## A crystal with a set surface energy among films with (001) faces that contain tungsten

This search looks for a surface energy of 1.403 J/m², within 0.090 J/m², among 10 films with (001) faces that contain tungsten, calculating one candidate at a time with SevenNet-l3i5 in SevenNet.

From earlier calculations, the candidates have the following mean nearest-neighbour distances:

| candidate | crystal structure | film | mean nearest-neighbour distance (Å) |
|---|---|---|---|
| Ti2NbWO8(001) | Immm | 3.4 Å | 1.9768 |
| W(001) | bcc | 9.5 Å | 2.6909 |
| ReW2(001) | Fmmm | 13.3 Å | 2.6632 |
| WMo2Si2Ge4(001) | C2/m | 18.7 Å | 2.6274 |
| WSi2(001) | I4/mmm | 15.6 Å | 2.6315 |
| WP(001) | Pnma | 9.4 Å | 2.4255 |
| NiWO4(001) | P2/c | 9.9 Å | 1.8738 |
| W3Si4Ge2(001) | C2/m | 13.7 Å | 2.5652 |
| TaW2(001) | Fmmm | 20.3 Å | 2.7132 |
| ZnWO4(001) | P2/c | 10.0 Å | 1.8767 |

Earlier results for films with (001) faces that contain tungsten show that a larger mean nearest-neighbour distance mostly goes with a higher surface energy. This guides the choice.

First calculated is ZnWO4(001): 0.912 J/m². Below the target. Next is Ti2NbWO8(001), whose mean nearest-neighbour distance is larger at 1.9768 Å, giving 0.972 J/m². Linear estimate: a mean nearest-neighbour distance of about 2.6959 Å. Nearest remaining candidate: W(001), at 2.6909 Å, giving 5.687 J/m². This is too high, so the next candidate has a smaller mean nearest-neighbour distance: WP(001), at 2.4255 Å. It gives 1.719 J/m². The search closes here. From the results and the rule used to pick candidates, the wanted mean nearest-neighbour distance lies between 1.9768 Å and 2.4255 Å, and none of the untried crystals has a value in that range. Closest so far: WP(001), with 1.719 J/m².